We screen 14 films with (11-20) faces that contain germanium for an ionisation energy of 4.84 eV, allowing 0.04 eV, with sequential PBE calculations in CP2K 2026.2. Before computing these values, we optimize the structures with PBEsol.

Earlier calculations give the following values of band gap for the candidates.

| candidate | crystal structure | film | band gap (eV) |
|---|---|---|---|
| GeSn3C2(11-20) | P3m1 | 3.8 Å | 0.634 |
| Ge3C(11-20) | P3m1 | 3.6 Å | 0.401 |
| Ge4SnTe4Se(11-20) | R3m | 4.2 Å | 0.607 |
| SiGe2C(11-20) | P3m1 | 7.0 Å | 0.269 |
| Si2GeSn(11-20) | P3m1 | 4.0 Å, H-capped | 2.635 |
| Hf2NiPtGe2(11-20) | R3m | 4.2 Å | 0.264 |
| SiGe(11-20) | P3m1 | 7.9 Å, H-capped | 1.246 |
| Ge2TeSe(11-20) | R3m | 4.0 Å | 0.626 |
| GeSnTeS(11-20) | R3m | 4.1 Å | 1.045 |
| VGe2Sb(11-20) | R3m | 3.6 Å | 0.312 |
| Si2Ge(11-20) | P3m1 | 5.8 Å, H-capped | 1.649 |
| GeSnTe2(11-20) | R3m | 10.7 Å | 0.382 |
| ZnGeN2(11-20) | R3m | 8.0 Å | 0.432 |
| CaGe2(11-20) | P6_3mc | 8.0 Å | 0.400 |

Earlier results for films with (11-20) faces that contain germanium show that those with a larger band gap mostly have a higher ionisation energy, and this guides the choice of candidates.

1. The search begins with Si2GeSn(11-20), which yields 5.24 eV.
2. A smaller band gap should lower the result, so we calculate Si2Ge(11-20), with 1.649 eV, and find 4.82 eV.

This crystal is therefore the one we look for, and the search ends.